Aim: find the biaxial strain in its plane at which the band gap of MgSnP2S6 (single layer) reaches 2.574 eV, within 0.007 eV. Calculations with HSE06@PBE in GPAW answer this. Before these calculations, the structures had been relaxed with r2SCAN. Only the settings -1.6, -0.8, 0, +0.8 and +1.6 % can be computed.

Start at 0 %. The run gives 2.619 eV. The value so far is too high. A second run follows at -1.6 %, to see which way to go. Result: 2.552 eV. From the last two runs, a straight line puts the target at about -1.07 %. At -0.8 %, the closest setting, the run gives 2.587 eV. No setting meets the tolerance. The neighbouring settings -1.6 % and -0.8 % give results on either side of 2.574 eV. Neither is close enough. The closest is -0.8 %, with 2.587 eV. A straight line between the two results reaches 2.574 eV at about -1.10 %.